Among 13 crystals of space group P4/mmm, one is sought whose density is 11.04 g/cm³ within 0.40 g/cm³. Calculations with LDA in VASP 6.6.1 are run on one candidate after another. Already known for all candidates is the mean atomic mass, listed below.

```
candidate   mean atomic mass (u)
Fe2Co9Pt                      70
MnIr                         124
InPb2PO6                      66
HgCdTe2                      142
Tl2IBr                       154
ZrSiGe2O6                     36
MgTaPt2                      149
BaNaTa2O6                     62
NiIr3                        159
ZnCo6GeC2                     52
TiTaN2                        64
In2AgAuPt4                   164
Ba2TiTaO6                     60
```

The choice is guided by earlier results for crystals of space group P4/mmm. There, crystals with a higher mean atomic mass mostly had a higher density.

First up is In2AgAuPt4, with a density of 16.97 g/cm³. That is too high, so next is a crystal with a lower mean atomic mass. This is MnIr, at 124 u, and it gives 16.83 g/cm³. Since the result is too high, we turn to BaNaTa2O6, which has a lower mean atomic mass (62 u). It gives 8.08 g/cm³. Drawing a straight line through the last two results, the target should lie near a mean atomic mass of 83 u. The closest remaining candidate is Fe2Co9Pt (70 u), which gave 11.02 g/cm³. This is the crystal we were looking for, so the search stops here.